# Reaching a set density in CoCuPt (P3m1) by varying the biaxial strain in the (0001) plane

I looked for the biaxial strain in the (0001) plane at which the density of CoCuPt (P3m1) hits 13.887 g/cm³ (tolerance 0.030 g/cm³), using EAM in LAMMPS. Runs are only available at -1.6, -0.8, 0, +0.8 and +1.6 %.

At 0 % the result is 14.146 g/cm³. The value is too high, and since stretching a crystal usually lowers its density, the next run uses +0.8 %. It gives 14.021 g/cm³. Drawing a straight line through the last two results gives about +1.66 %. At +1.6 %, the closest setting, the result is 13.898 g/cm³. That meets the target of 13.887 g/cm³ within the tolerance, so no further runs are needed.